### Looking for the right elastic constant C11 among crystals that contain cadmium

Out of 9 crystals that contain cadmium, which one comes to an elastic constant C11 of 88 GPa, within 2 GPa? We check the candidates one after another with Stillinger-Weber in LAMMPS 22 Jul 2025.

From previous calculations, the candidates have these values of volume per atom:

```
candidate           volume per atom (Å³)
HgCdSe2 (P6_3mc)                    27.9
Zn7CdTe2S6 (P3m1)                   22.7
Cd2Hg6Te6SeS (R3m)                  31.8
Zn2Cd4SeS5 (P3m1)                   23.4
Cd2HgTe3 (I-4m2)                    33.9
CdHg4Te4Se (R3m)                    32.6
Zn2CdSe3 (P3m1)                     24.3
Zn5CdSe6 (P3m1)                     23.5
Cd8Te3Se4S (P3m1)                   29.5
```

Earlier results for crystals that contain cadmium offer a useful guide: those with a larger volume per atom mostly have a lower elastic constant C11.

We start with Zn2CdSe3, which comes out at 114 GPa. The result is above the target, so we turn to a crystal with a larger volume per atom, namely HgCdSe2 (27.9 Å³), which gives 87 GPa. With this result, the search is over: this is the crystal we wanted, found after two runs.